### Screening films with (100) faces for a target ionisation energy

The search covered 9 films with (100) faces, and the aim was an ionisation energy of 5.53 eV, within 0.10 eV. The ionisation energy was obtained for each candidate in turn with PBE0@PBE in GPAW. Before these calculations, the structures had been relaxed with a different method, PBEsol. Previous calculations supplied the band gap of all candidates, which are set out in the following table.

\begin{tabular}{lrrr}
\hline
candidate & crystal structure & film & band gap (eV) \\
\hline
RbPC2N2(100) & – & 9 Å, P at the surface & 4.53 \\
Ga5SbAs4(100) & Imm2 & 8.2 Å & 2.15 \\
KLiZnS2(100) & I-4m2 & 5.9 Å & 3.06 \\
SiGeN2O(100) & P2\_1 & 19.2 Å & 5.23 \\
ZnGeN2(100) & Pna2\_1 & 13.6 Å & 3.14 \\
GaPO4(100) & I-4 & 4.9 Å & 5.69 \\
BaSrZr2O6(100) & I-42m & 8.7 Å & 5.98 \\
AlNO4(100) & P2\_1 & 11.6 Å & 4.67 \\
MgSiN2(100) & Pna2\_1 & 13.2 Å & 4.30 \\
\hline
\end{tabular}

For films with (100) faces, earlier work had found that the ionisation energy tended to be higher when the band gap was larger. This served as a guide in choosing candidates.

The first candidate was SiGeN2O(100), whose ionisation energy came out at 8.17 eV. This was too high, so a crystal with a smaller band gap was taken next: KLiZnS2(100), whose band gap was 3.06 eV. It gave 5.63 eV. This crystal was therefore the one sought, and the search ended after two runs.